We determine the biaxial strain in the (010) plane for which the mean nearest-neighbour distance of Na6ZnSn2 (C2/m) comes to 2.984 Å, within 0.003 Å, by a sequence of calculations with PBEsol in GPAW. At settings other than 0, +1.2, +2.4 and +3.6 %, no runs could be done.

Starting at +3.6 %, one obtains 3.018 Å.

The current result is too high, and stretching a crystal usually moves its atoms apart. This fixes the side on which the next setting is chosen. At +1.2 % the calculation gives 2.985 Å. With this value the tolerance is met, and the search is complete.